The task is to find the pressure at which TaVS5 (Pm) has a lattice parameter b of 4.16 Å, within 0.04 Å. I use PBEsol calculations in GPAW for it. Keep in mind that the setup allows 0, 3, 6 and 9 GPa and nothing else.

I start at 3 GPa and get 3.99 Å.

So far the value comes out too low. I choose 0 GPa next because pressure usually shortens the lattice parameters, and it gives 4.15 Å. It falls within the tolerance, which ends the search after two runs.